Finding a target density among crystals that contain zirconium

The task is to find, among 11 crystals that contain zirconium, one with a density of 6.08 g/cm³, to within 0.10 g/cm³. Each candidate is calculated separately with r2SCAN in VASP 6.6.1.

Each candidate's mean atomic mass is known from the start and appears in the following table.

```
candidate       structure  mean atomic mass (u)
ZrHfTi2Nb2N6           C2                  52.9
Zr3HfAlN3           P-6m2                  65.1
Ca3ZrSn2O9           Cmmm                  39.5
BaSrZrTiO6         P4/nmm                  46.0
ZrNb2         cubic Laves                  92.3
ZrSn2Pb3O9         P4/mmm                  72.9
ZrHfO4             Pmn2_1                  55.6
ZrHfSiGeO8             P2                  41.5
ZrPt2SnS8            C2/m                  71.4
ScZrAl6             Fm-3m                  37.3
ZrHfS                Imm2                 100.6
```

For crystals that contain zirconium, previous results suggest a simple guide: where the mean atomic mass is higher, the density is mostly higher as well. The candidates are picked with this in mind. The first candidate is Ca3ZrSn2O9, with a density of 4.91 g/cm³. That is too low, so the next candidate has a higher mean atomic mass: ZrHfTi2Nb2N6, with 52.9 u. It gives 8.18 g/cm³. Joining the last two results by a straight line, the target falls at a mean atomic mass of roughly 44.3 u. Among those left, BaSrZrTiO6 with 46.0 u is nearest, and its result is 5.69 g/cm³. The search stops here without a result. Applied to the results so far, the rule used in this search narrows the mean atomic mass of the wanted crystal to the interval from 46.0 u to 52.9 u. No untried candidate lies in that interval. The closest computed value is 5.69 g/cm³, which is that of BaSrZrTiO6.